The question was which of 9 crystals that contain nitrogen had an effective hole mass of 0.832 mₑ, within 0.010 mₑ. We calculated the effective hole mass one candidate at a time, with mBJ in VASP. The crystal structures had been relaxed with r2SCAN before these calculations. The band gap of every candidate was already known from earlier calculations. Here they are.

```
candidate      structure  band gap (eV)
Mg3CdSi2Ge2N8         P1            3.6
Sc4GaIn3N8            Pm            2.2
Sc6AlIn3N10         Amm2            1.3
Sc3AlIn3N7            Cm            2.2
Al2PN                R3m            0.4
YSc3Al2N6             Pm            1.9
Sc3Al2GaN6          Pmm2            1.9
HfSi5N8             R-3m            3.1
Ti5SiN8            F-43m            1.1
```

Among crystals that contain nitrogen, a larger band gap had mostly gone with a larger effective hole mass in earlier results. We used this to choose.

1. A first calculation on Sc3Al2GaN6 gave an effective hole mass of 0.508 mₑ.
2. The value fell short, so we moved to a larger band gap. Mg3CdSi2Ge2N8, at 3.6 eV, gave 1.351 mₑ.
3. This was too high. We picked Sc3AlIn3N7, with a smaller band gap of 2.2 eV. The result was 0.835 mₑ.

This crystal met the target of 0.832 mₑ. The search ended.